## Search over biaxial strain in the (0001) plane for a prescribed Fermi velocity of ZrMoN2 (P-3m1)

Using GPAW 26.7.0 with PBEsol, we determined which biaxial strain in the (0001) plane brings the Fermi velocity of ZrMoN2 (P-3m1) to 3.406 ×10⁵ m/s, allowing a deviation of 0.010 ×10⁵ m/s. Runs are available at 0, +0.5, +1 and +1.5 % and at no other settings.

The first run, at 0 %, gives 3.469 ×10⁵ m/s. Since the first run was made at an extreme setting and the value obtained was too high, the remaining settings all lie on one side. Of these, +1 % is the next, and it gives 3.332 ×10⁵ m/s. The last two values, joined by a straight line, point to about +0.46 %. Since +0.5 % is the closest available setting, it was used next and gives 3.399 ×10⁵ m/s. As this falls within the tolerance, the search stops, having taken three runs in total.